Which of the crystals that contain phosphorus reaches a target volume per atom

Among 9 crystals that contain phosphorus, we look for a crystal whose volume per atom equals 16.1 Å³ within 0.8 Å³. Each candidate is calculated in turn with PBE in VASP. We list the known mean atomic mass of all candidates below.

```
candidate                 mean atomic mass (u)
Ga2PN (Cmmm)                             46.11
HgPI3 (cubic perovskite)                122.45
Rb4P (P4/mmm)                            74.57
Hg2P (antifluorite)                     144.05
GaP (P6_222)                             50.35
Al2P3 (P-3m1)                            29.38
W3Sn2P (P6/mmm)                         136.65
Ga3InP4 (Pm-3m)                          55.99
Mn3P2 (Pm-3m)                            45.35
```

Among crystals that contain phosphorus, a higher mean atomic mass mostly goes with a larger volume per atom in earlier results. We use this trend to choose the next candidate.

We start with Hg2P, whose volume per atom comes out at 24.3 Å³. This is too high, so we turn to a crystal with a lower mean atomic mass: HgPI3, with 122.45 u, gives 34.9 Å³. The result for HgPI3 moves away from the target, against the rule of thumb, so mean atomic mass alone does not determine the outcome. We continue the search. Being above the target, this points to a crystal with a lower mean atomic mass, and Rb4P, at 74.57 u, yields 60.4 Å³. Contrary to the rule of thumb, Rb4P lands further from the target, which shows that mean atomic mass is not all that counts. The search goes on. Being above the target, this points to a crystal with a lower mean atomic mass, and Al2P3, at 29.38 u, yields 16.4 Å³. This crystal therefore matches the target of 16.1 Å³, and the search stops after four runs.